### Locating the share of O replaced by Se at which SrO (rock salt) attains a prescribed lattice parameter a

We ask what share of O replaced by Se brings the lattice parameter a of SrO (rock salt) to 5.17 Å, allowing a deviation of 0.05 Å. The answer is sought through calculations with PBE in Quantum ESPRESSO. Runs are possible at no settings other than 0, 25, 50, 75 and 100 %, so the question can be answered only to within the spacing of this set.

We begin at 75 %, where the calculation gives 6.10 Å. Being too high, this calls for a change of setting, but its direction cannot be told from one run. A second run at 25 % gives 5.58 Å. The direction was right but the step too small, so the next run is made further on, at 0 %, and gives 5.19 Å. The result falls within the tolerance of the target, and the search is complete after three runs.

A complete record of the runs, listed in the order of their execution, is given in the table below.

| share replaced (%) | a (Å) |
|---|---|
| 75 | 6.10 |
| 25 | 5.58 |
| 0 | 5.19 |